At which isotropic strain does the volume per atom of Te (diamond) reach 44.77 Å³, within 0.30 Å³? Calculations with PBEsol in the unnamed code are used to find out. The accessible settings are limited to -1.44, 0, +0.56 and +2.43 %.

At -1.44 %, the starting point, the result is 42.12 Å³. The current result is too low, and a stretched lattice has more volume per atom. This points to 0 % as the next setting. The run there gives 44.00 Å³. By a linear estimate from the two most recent runs, the target lies at about +0.59 %. At +0.56 %, the nearest available setting, the result is 44.74 Å³. The target was 44.77 Å³. This result is within the tolerance, so no further run is needed.